The aim was an isotopically pure lattice thermal conductivity at 300 K of 12.28 W/(m K) for HfO2 (Pca2_1), within 0.10 W/(m K), by adjusting the strain along [001] under uniaxial stress. All runs were r2SCAN calculations in VASP. We can run at -4.5, -3, -1.5 and 0 %, but not at anything in between or beyond those.

Starting at 0 %, I obtained 11.29 W/(m K). The opening run took the setting at one limit of the range and fell short. Every remaining candidate therefore lay on one side, and -3 % came next, giving 13.18 W/(m K). Fitting a straight line to the last two runs points to about -1.6 %. The run at -1.5 %, as close to that as the settings allow, gave 12.35 W/(m K). That falls within the tolerance, so no further runs were needed.